Question: which biaxial strain in the (111) plane brings the volume per atom of SrGeO3 (cubic perovskite) to 11.02 Å³, within 0.03 Å³? We use rigid-ion Morse calculations in LAMMPS to find out. The available settings are -3.6, -2.4, -1.2 and 0 %. No other values can be used.

The first run is at -2.4 %. It gives 10.81 Å³.

With -1.2 % we get 11.01 Å³. We chose this setting because the last value was too low and stretching a crystal usually gives it more volume.

That meets the target of 11.02 Å³. No more runs are needed.